## Screening crystals of space group P3m1 that contain nitrogen for a target mean nearest-neighbour distance

This search looks among 10 crystals of space group P3m1 that contain nitrogen for one with a mean nearest-neighbour distance of 1.96 Å, within 0.01 Å. Candidates are calculated one by one with PBEsol in SIESTA 5.4.2. The mean atomic mass is known for all candidates. It is listed below.

| candidate | mean atomic mass (u) |
|---|---|
| TiNbN2 | 42.20 |
| AlGa4InN6 | 42.06 |
| YGa4InN6 | 47.22 |
| GaBN2 | 27.14 |
| MgSnN2 | 42.76 |
| MgSiN2 | 20.10 |
| NbCrCN | 42.73 |
| GaIn5N6 | 60.66 |
| MgGeN2 | 31.24 |
| YAl4GaN6 | 29.22 |

Among crystals of space group P3m1 that contain nitrogen, a higher mean atomic mass mostly goes with a larger mean nearest-neighbour distance. This follows from earlier results and guides the search.

We start with YAl4GaN6, which gives 1.93 Å. Since the value is too low, we move to a higher mean atomic mass. The candidate is MgGeN2 (31.24 u), which gives 1.89 Å. Against the rule of thumb, MgGeN2 gives a value further from the target. The mean atomic mass does not tell the whole story. We continue. Since the value is too low, we move to a higher mean atomic mass. The candidate is AlGa4InN6 (42.06 u), which gives 1.96 Å. The value fits the target within the tolerance. The search ends after three runs.